The task in this exercise is to find the biaxial strain in the (001) plane that brings the mean nearest-neighbour distance of SrO (rock salt) to 2.544 Å, to within 0.001 Å, using PBEsol as implemented in CP2K. Calculations are available only at the following settings: 0, +0.75, +1.5 and +2.25 %.

To start, we try 0 %, which gives 2.572 Å. Here the first result is too high, and it came from an extreme setting. That leaves settings on one side only. Taking +0.75 % next, we obtain 2.562 Å. Fitting a straight line to the last two results puts the target at roughly +2.10 %. Running at +2.25 %, the nearest setting, gives 2.544 Å. That value lies close enough to the target of 2.544 Å, and the search stops after three runs.

The table below lists every run described above, in the order in which it was made.

```
strain (%),mean nearest-neighbour distance (Å)
0,2.572
0.75,2.562
2.25,2.544
```